The uniaxial stress of NaMgBO3 (C2/c) is to be brought to 2.0 GPa, within 0.2 GPa, by choosing the strain along [100] under uniaxial stress. PBE calculations in VASP 6.6.1 are used. Calculations are available only at -1, -0.5, +0.5 and +1 %.

The first run, at −0.5 %, gives −1.0 GPa. The last result was too low. In general, more stretching needs more tensile stress. This led to +1 % as the next setting, with a result of 2.0 GPa. The result lies within the tolerance. No further runs were needed.